Finding the biaxial strain in the (001) plane that gives SrTiO3 (cubic perovskite) a chosen minimum direct gap

At which biaxial strain in the (001) plane does the minimum direct gap of SrTiO3 (cubic perovskite) reach 2.54 eV, within 0.01 eV? Calculations with r2SCAN in VASP answer this. The choice is limited to 0, +1, +2 and +3 %, since runs are possible only there.

The first result, at 0 %, is 2.59 eV.

At the first setting, which lies at one end of those available, the value is too high. It follows that the next candidate is +2 %. This run gives 2.50 eV.

Through the last two results, a straight line meets the target at about +1.1 %, so the next run is at +1 %. It gives 2.54 eV.

This is within the tolerance, so the search ends after three runs.